### Finding a crystal of the right effective electron mass among crystals of three elements

Which of the 11 crystals of three elements has an effective electron mass of 0.223 mₑ, within 0.020 mₑ? We calculate the effective electron mass of one candidate after another with r2SCAN in VASP. The crystal structures had been relaxed beforehand with a different method, PBE. The following table gives the minimum direct gap of every candidate, as found in earlier calculations.

| candidate | structure | minimum direct gap (eV) |
|---|---|---|
| AlIn3As4 | P-43m | 0.5 |
| Sc2PbTe4 | Pnma | 1.0 |
| VCoSi | half-Heusler | 1.4 |
| CsNbO3 | R3m | 4.1 |
| Al4AsP3 | R3m | 2.6 |
| Pb5Te4S | I4/mmm | 0.7 |
| Al8P7N | R3m | 1.1 |
| MgGeO2 | P3m1 | 1.9 |
| NaAgO | I4/mmm | 1.7 |
| CaHfO3 | cubic perovskite | 4.6 |
| CdSO4 | Pmn2_1 | 3.9 |

Within crystals of three elements, those with a larger minimum direct gap have in earlier results mostly shown a larger effective electron mass, so the minimum direct gap serves as a guide when choosing among the candidates. Beginning with MgGeO2, we find an effective electron mass of 0.624 mₑ. Since the result is above the target, we turn to a crystal with a smaller minimum direct gap, namely AlIn3As4 (0.5 eV). It gives 0.033 mₑ. A straight line through the last two results puts the target at a minimum direct gap of about 1.0 eV. Of the candidates left, Sc2PbTe4 comes nearest with 1.0 eV, and it gives 0.512 mₑ. Taking the last two results as points on a straight line places the target at a minimum direct gap near 0.7 eV. With 0.7 eV, Pb5Te4S is the nearest remaining candidate. It gives 0.231 mₑ. This crystal satisfies the target of 0.223 mₑ, which ends the search.